Among 11 crystals of the CsCl type, the workflow seeks one with a lattice parameter a within 0.03 Å of 2.83 Å, calculating the lattice parameter a with LDA in Quantum ESPRESSO 7.5 for one candidate at a time. The mean atomic mass is available for all candidates beforehand:

| candidate | mean atomic mass (u) |
|---|---|
| TiRu | 74 |
| AlIr | 110 |
| YCu | 76 |
| YAg | 98 |
| InNi | 87 |
| VMn | 53 |
| CoGe | 66 |
| NbRu | 97 |
| FeNi | 57 |
| BaHg | 169 |
| LiIn | 61 |

In earlier results on crystals of the CsCl type, mean atomic masses and lattice parameters a mostly rise together, a higher mean atomic mass going with a larger lattice parameter a. The search relies on this.

The search starts with YAg, whose lattice parameter a comes out as 3.54 Å.

Too high. A candidate with a lower mean atomic mass is next, VMn (53 u), which gives 2.81 Å.

This crystal is the one sought, and the search ends.